At which pressure does the mean nearest-neighbour distance of Zr5CN4 (R-3m) reach 2.2785 Å, within 0.0010 Å? Calculations with PET-MAD-S 1.6 in UPET should answer this. Only a fixed set of settings can be run here: 0, 2, 4 and 6 GPa.

The search begins at 0 GPa, with a result of 2.2982 Å. The value so far is too high. Since pressure usually brings the atoms closer together, the next setting to try is 2 GPa. It gives 2.2914 Å.

Going by a straight line through the last two results, the target should be near 5.8 GPa. At 6 GPa, the nearest setting, we get 2.2785 Å. That is within the tolerance, so the search stops here.

Every calculation mentioned above appears below, in running order.

| pressure (GPa) | mean nearest-neighbour distance (Å) |
|---|---|
| 0 | 2.2982 |
| 2 | 2.2914 |
| 6 | 2.2785 |